Films with (110) faces that contain silicon with a chosen net spin moment per atom

Among 12 films with (110) faces that contain silicon, one is wanted with a net spin moment per atom of 0.17 μB, give or take 0.03 μB. The net spin moment per atom comes from PBEsol calculations in Quantum ESPRESSO 7.5, run for one candidate at a time.

Here are the candidates together with their density of states near the Fermi level, as found in earlier calculations.

| candidate | crystal structure | film | DOS within 0.2 eV of the Fermi level (states/eV per atom) |
|---|---|---|---|
| TiVSi4(110) | F222 | 6.0 Å | 0.6 |
| CoSi2(110) | P4/mmm | 9.5 Å | 0.5 |
| ZrV2Pt2Si(110) | – | 8 Å, Zr at the surface | 0.7 |
| Co5W4Si6(110) | – | 9 Å, W at the surface | 0.9 |
| CoCuSi(110) | – | 8 Å, Cu at the surface | 0.7 |
| HfCoSi(110) | half-Heusler | 8.1 Å | 0.7 |
| NbV2Pt2Si(110) | – | 8 Å, Nb at the surface | 1.1 |
| VPtSi(110) | – | 8 Å, Si at the surface | 0.8 |
| Co3Pt2Si(110) | – | 11 Å, Si at the surface | 1.3 |
| Co3Cu2Si4(110) | – | 11 Å, Cu at the surface | 0.5 |
| Fe3Si(110) | Fm-3m | 3.9 Å | 1.1 |
| CdCoIrSi(110) | P4mm | 4.0 Å | 1.2 |

The choice here is guided by earlier results for films with (110) faces that contain silicon, where a higher density of states near the Fermi level has mostly come with a larger net spin moment per atom. Starting with Fe3Si(110), the calculation gives 1.67 μB. That is too high, so the next candidate has a lower density of states near the Fermi level: CoSi2(110), with 0.5 states/eV per atom. It gives 0.00 μB. Drawing a straight line through the two latest results, the target should lie near a density of states near the Fermi level of 0.6 states/eV per atom. The closest remaining candidate is TiVSi4(110) (0.6 states/eV per atom), which yields 0.19 μB. This meets the target: TiVSi4(110), with 0.19 μB, found after three runs.